Starting from 11 crystals of space group F-43m, candidates were calculated one by one with MACE-MPA-0 in MACE 0.3.16 to find one with a maximum zone-centre phonon frequency without LO shift of 263.45 cm⁻¹, within 30.00 cm⁻¹. The table below gives the known mean atomic mass of each candidate.

```
candidate,mean atomic mass (u)
LiTi4TlO8,37.91
Cr4AlCuTe8,94.24
Li2InCu,48.06
MnAgPtPb,141.27
Mg4SiSnO8,26.57
TiSiO4,23.32
TiAlCuRh,60.33
MgSc4ZnO8,28.39
KLaZrRuO6,46.63
InAgAuPd,131.52
LiAlIr4O8,66.49
```

Earlier results for crystals of space group F-43m showed that those with a higher mean atomic mass mostly had a lower maximum zone-centre phonon frequency without LO shift. This guided the choice of candidates.

Mg4SiSnO8 was taken as the first candidate. Its maximum zone-centre phonon frequency without LO shift was 754.98 cm⁻¹. The result was above the target, and the next candidate was chosen with a higher mean atomic mass. This was Cr4AlCuTe8 (94.24 u), which gave 263.30 cm⁻¹. This crystal satisfied the target within the tolerance, and no further candidates were checked.